# A search for a wanted minimum direct gap among crystals of two elements

This search covers 12 crystals of two elements. The target minimum direct gap is 4.99 eV, with a tolerance of 0.20 eV. One candidate at a time is calculated with PBE0@PBE, using GPAW 26.7.0. All structures had already been relaxed with PBE+D3(BJ). This is a different method from the one used for the values.

We know the mean atomic mass of each candidate in advance. The table shows these values.

```json
[
  {"candidate": "BiI (C2/m)", "mean atomic mass (u)": 168},
  {"candidate": "BeF2 (Ibam)", "mean atomic mass (u)": 16},
  {"candidate": "GaS (R-3m)", "mean atomic mass (u)": 51},
  {"candidate": "HfS3 (P2_1/m)", "mean atomic mass (u)": 69},
  {"candidate": "WS2 (P6_3/mmc)", "mean atomic mass (u)": 83},
  {"candidate": "PtO2 (CdI2 type)", "mean atomic mass (u)": 76},
  {"candidate": "PtO2 (P6_3mc)", "mean atomic mass (u)": 76},
  {"candidate": "TeI (P-1)", "mean atomic mass (u)": 127},
  {"candidate": "CdCl2 (CdI2 type)", "mean atomic mass (u)": 61},
  {"candidate": "PdBr2 (C2/c)", "mean atomic mass (u)": 89},
  {"candidate": "SnS2 (P6_3mc)", "mean atomic mass (u)": 61},
  {"candidate": "P2S3 (P-1)", "mean atomic mass (u)": 32}
]
```

Earlier results for crystals of two elements show a pattern. Those with a higher mean atomic mass mostly have a smaller minimum direct gap. This guides our choice among them.

The first candidate is GaS. Its minimum direct gap comes out at 2.91 eV. Since the result is too low, the next candidate has a lower mean atomic mass. It is BeF2, whose mean atomic mass is 16 u. The calculation gives 11.35 eV. Drawing a straight line through the two latest results gives a mean atomic mass of about 42 u. The nearest candidate left is P2S3, with a mean atomic mass of 32 u. Its result is 3.48 eV. This search did not find a suitable crystal. For the target of 4.99 eV, the wanted mean atomic mass should lie between 16 u and 32 u. This range follows from the results so far and from the rule used in the search. No candidate still to be tried falls in it. The closest result in three runs was 3.48 eV, found for P2S3.